I used MS-PBEl in VASP to find which of 16 crystals that contain germanium reaches a volume per atom of 17.0 Å³. The tolerance was 0.6 Å³, and each run covered one candidate.

Below is the mean atomic mass of each candidate, known before the search.

| candidate | mean atomic mass (u) |
|---|---|
| Cd4GeSn3As8 (C2) | 92 |
| TiGeO4 (I-4m2) | 31 |
| TaWSi2Ge2 (Cmmm) | 94 |
| V2Si3Ge (Amm2) | 43 |
| TiNiGe (half-Heusler) | 60 |
| Hf2GeN4 (I-42d) | 69 |
| ZrNiGe (half-Heusler) | 74 |
| Hf6Ta2Si2GeC (C2) | 131 |
| HfGe5N8 (I-4) | 47 |
| CdGeAs2 (I-42d) | 84 |
| Ge3N4 (I-43d) | 39 |
| V6GeSn (Pm-3) | 62 |
| HfGe2N4 (I-42d) | 54 |
| W2Si3Ge (Amm2) | 87 |
| Ti2GeC (P6_3/mmc) | 45 |
| Si3Ge (R3m) | 39 |

For crystals that contain germanium, earlier results link the two properties. Those with a higher mean atomic mass mostly have a larger volume per atom. I picked candidates on that basis.

1. I started with TiGeO4, which gives 11.3 Å³.
2. This falls short. V6GeSn has a higher mean atomic mass, 62 u, so I tried it next. It gives 14.2 Å³.
3. Joining the last two results with a straight line, the target falls at a mean atomic mass of about 92 u. Of the remaining crystals, Cd4GeSn3As8 is closest, at 92 u. It gives 28.0 Å³.
4. From the last two runs, a linear estimate gives a mean atomic mass of roughly 68 u. Hf2GeN4 has 69 u, the nearest of those left. The result is 12.7 Å³.
5. The last two results, on a straight line, reach the target at a mean atomic mass near 75 u. Among the candidates left, ZrNiGe is nearest with 74 u. It comes out at 16.7 Å³.

That settles it, after five runs in total.